# Finding the right pressure for a chosen density in CdSe (wurtzite)

At which pressure does the density of CdSe (wurtzite) reach 5.7 g/cm³, within 0.1 g/cm³? Calculations with r2SCAN+D4 in VASP can answer this. Runs were possible at a fixed set of settings only. These were 0, 2, 4, 6 and 8 GPa.

The search begins at 4 GPa, with a result of 5.9 g/cm³. The current value is too high. Here the physics helps, since pressure raises the density. The next setting is therefore 0 GPa. It gives 5.5 g/cm³.

Fitting a straight line to the last two runs gives about 2.0 GPa. So the next run is at 2 GPa. It gives 5.7 g/cm³. The target is reached, and the search ends after three runs.